### Selecting a crystal with a target Debye temperature from crystals that contain selenium

From 11 crystals that contain selenium, a crystal with a Debye temperature of 144.04 K, within 6.00 K, was sought. Each candidate was calculated individually with PBE in CP2K.

Known values of the mean atomic mass for all candidates were as follows.

| candidate | structure | mean atomic mass (u) |
|---|---|---|
| Zn2SeS | P3m1 | 60 |
| HgSe | zinc blende | 140 |
| YSe | rock salt | 84 |
| Cd2SeS | P3m1 | 84 |
| WSe3 | P6/mmm | 105 |
| Y4MgZnSe8 | F-43m | 77 |
| ZrSeO | P4/nmm | 62 |
| CdSe | zinc blende | 96 |
| PdPtSe2 | P-3m1 | 115 |
| AgSe3 | Im-3m | 86 |
| Pb7Se3S4 | R-3m | 130 |

Among crystals that contain selenium, earlier results showed that the Debye temperature was mostly lower where the mean atomic mass was higher, and candidates were chosen accordingly.

The first candidate was ZrSeO, for which the Debye temperature came out as 450.57 K. The value was above the target. A crystal with a higher mean atomic mass, HgSe at 140 u, was calculated next and yielded 143.63 K. This crystal met the requirement, and the search ended after two runs.